The question here is which of 16 crystals that contain antimony has a basal-plane lattice thermal conductivity at 300 K of 9.9 W/(m K), to within 1.0 W/(m K). I calculated the basal-plane lattice thermal conductivity at 300 K of the candidates one after another with PET-OMat-S, using UPET. The following table gives the previously calculated Debye temperature for each candidate.

| candidate | structure | elastic Debye temperature (K) |
|---|---|---|
| AlGa2SbAs2 | I-4m2 | 300 |
| Ga3SbP2 | I-4m2 | 329 |
| Ga5SbAs3P | R3m | 311 |
| GaSb | wurtzite | 242 |
| NaLi2LaSb2 | P-3m1 | 283 |
| Ga5In3Sb8 | I-4m2 | 212 |
| Al4Sb3As | P3m1 | 294 |
| AlGa2Sb3 | I-4m2 | 262 |
| Al4SbAs2P | R3m | 366 |
| Ga4SbAs2P | R3m | 304 |
| InSb | wurtzite | 189 |
| Al2InSb3 | P3m1 | 232 |
| Al2SbP | P-4m2 | 363 |
| AlGa2SbAs2 | P3m1 | 299 |
| Ga2InSbAs2 | P3m1 | 240 |
| Ga3In5Sb8 | I-4m2 | 196 |

For crystals that contain antimony, previous results indicate that the basal-plane lattice thermal conductivity at 300 K is mostly higher when the Debye temperature is higher. This guided my selection. The first candidate was AlGa2SbAs2 (P3m1), for which I obtained a basal-plane lattice thermal conductivity at 300 K of 18.4 W/(m K). That is too high. Moving to a lower Debye temperature, I calculated AlGa2Sb3, whose Debye temperature is 262 K, and found 29.8 W/(m K). The result for AlGa2Sb3 moved away from the target, contrary to the rule of thumb, so the Debye temperature is evidently not all that matters. I continued the search nonetheless. Since the result is above the target, the next candidate was InSb, with a lower Debye temperature of 189 K. This gave 9.5 W/(m K). This matches the target of 9.9 W/(m K) within the tolerance, so the search ended here after three runs.